### Crystals of space group I-42d: locating a crystal by its effective electron mass

Calculations with PBEsol in GPAW, done one candidate at a time, were used to find which of 13 crystals of space group I-42d has an effective electron mass of 0.54 mₑ, within 0.02 mₑ. Earlier calculations give the following minimum direct gaps for the candidates:

| candidate | minimum direct gap (eV) |
|---|---|
| CdSiAs2 | 0.59 |
| MgSiP2 | 1.14 |
| KInS2 | 1.90 |
| ZnSiP2 | 1.16 |
| NaInO2 | 1.44 |
| GeSe2 | 1.60 |
| GeO2 | 3.91 |
| Mg2TiO4 | 4.28 |
| Ga2GeS | 0.65 |
| NaGaS2 | 2.54 |
| AlAgTe2 | 1.08 |
| SnO2 | 2.37 |
| MgGeSb2 | 0.31 |

The choice is guided by earlier results for crystals of space group I-42d, where a larger minimum direct gap mostly came with a larger effective electron mass.

MgGeSb2 first: 0.04 mₑ.

The result is too low. GeO2, whose minimum direct gap is 3.91 eV and so larger, gives 0.50 mₑ.

From a straight-line estimate the target should lie at a minimum direct gap of about 4.22 eV. Next is Mg2TiO4 (4.28 eV), giving 0.53 mₑ.

That is close enough to 0.54 mₑ to be within the tolerance, so this crystal is the one sought.